Matching a target maximum zone-centre phonon frequency without LO shift within crystals of space group I4/mmm

Goal: among 13 crystals of space group I4/mmm, find one whose maximum zone-centre phonon frequency without LO shift is 296.73 cm⁻¹, allowing 20.00 cm⁻¹ either way. We run PBEsol in VASP for one candidate at a time. We start from the bulk modulus of the candidates, which earlier calculations have already provided.

| candidate | bulk modulus (GPa) |
|---|---|
| Ti2Ag | 125 |
| Au2Sn | 110 |
| Sc4InN5 | 205 |
| GaAu2 | 133 |
| MoGe2 | 180 |
| BaPd2P2 | 109 |
| Ca2Sb | 38 |
| YSc2AlN4 | 201 |
| WSi2 | 233 |
| La2Bi | 53 |
| K2Na3Cl5 | 22 |
| Sn4PbTe4Se | 48 |
| CaRu2P2 | 126 |

To choose among the candidates, we lean on earlier results for crystals of space group I4/mmm. In those, a higher bulk modulus mostly came with a higher maximum zone-centre phonon frequency without LO shift. Starting with Sn4PbTe4Se, we get 118.06 cm⁻¹. That is too low. The next candidate, Ti2Ag, has a higher bulk modulus (125 GPa) and gives 299.71 cm⁻¹. The result falls inside the tolerance, so this crystal is the one we were after.